# Finding the biaxial strain in the (001) plane that gives AuSn4 (Ccce) the right volume per atom

The aim here is to find the biaxial strain in the (001) plane at which the volume per atom of AuSn4 (Ccce) reaches 24.880 Å³, within 0.020 Å³. Calculations with revTPSS in VASP provide the answer. Runs are available at -0.5, 0, +0.5 and +1 % and at no other settings.

The search begins at 0 %, where the result is 24.750 Å³.

It is known that stretching a crystal usually gives it more volume. Since the value found so far is too low, the search shifts accordingly to +0.5 %, where the result is 24.887 Å³.

That is within the tolerance, so the search ends there, after two runs.

Between the runs, the value would hit exactly 24.880 Å³ at about +0.474 %.